Which share of In replaced by Y brings the volume per atom of AlGa3In4N8 (Pm) to 13.7 Å³, give or take 0.1 Å³? The answer comes from PET-MAD-S 1.6+D3(BJ) calculations in UPET. The data set covers 0, 25, 50, 75 and 100 % and no intermediate settings.

Starting at 100 % gives a value of 14.7 Å³. A first run at the edge of the range gave a value that was too high. Because settings remain on one side only, 50 % is tried next. It gives 13.8 Å³. This is within the tolerance, so the search ends here.